The task is to find which of 12 crystals of two elements has an elastic constant C44 of 37.35 GPa, within 3.00 GPa. We calculate the elastic constant C44 one candidate at a time with MACE-MPA-0 in MACE 0.3.16. For each candidate, the volume per atom is known from earlier calculations and appears in the following table.

```
candidate	structure	volume per atom (Å³)
WSi2	I4/mmm	13.5
Pt2Si	antifluorite	15.6
NbIn7	Im-3m	24.4
InPd5	P-62m	16.2
InP	zinc blende	26.7
Ag2O	Pn-3m	18.8
La3Sn	Cu3Au type	32.1
V2Mo	cubic Laves	14.2
Al3Co2	P-3m1	13.7
Ga2W	P6_3/mmc	16.4
Si9Ge	I-4m2	20.7
Ge3C	P-6m2	18.3
```

Earlier results show a trend within crystals of two elements. A larger volume per atom mostly comes with a lower elastic constant C44, which points to the next candidate.

Starting with Pt2Si, we obtain 51.58 GPa. Too high. The next choice is Ga2W, with a larger volume per atom of 16.4 Å³, and it returns 83.65 GPa. Contrary to the guiding rule, Ga2W lands further from the target. The volume per atom does not decide the outcome alone, and we go on. To bring the value down, we pick a crystal with a larger volume per atom, Si9Ge at 20.7 Å³. It gives 64.27 GPa. A straight line through the last two results puts the target at a volume per atom of about 26.7 Å³. The closest remaining candidate is InP, at 26.7 Å³, and it gives 38.74 GPa. That value meets the target, which identifies this crystal and ends the search.